Finding the pressure that gives Cu2Ag3AuSn2 (Amm2) a target volume per atom

The aim is to find the pressure at which Cu2Ag3AuSn2 (Amm2) has a volume per atom of 17.1 Å³ (tolerance 0.1 Å³). Calculations were run with PBE in SIESTA. The available settings are limited to 0, 5, 10, 15 and 20 GPa.

Starting at 0 GPa, the value obtained is 17.9 Å³. It is known that pressure lowers the volume per atom. As the value at this point was too high, 5 GPa was chosen next and returned 17.1 Å³. The value is accepted, being within the tolerance, and the search ends.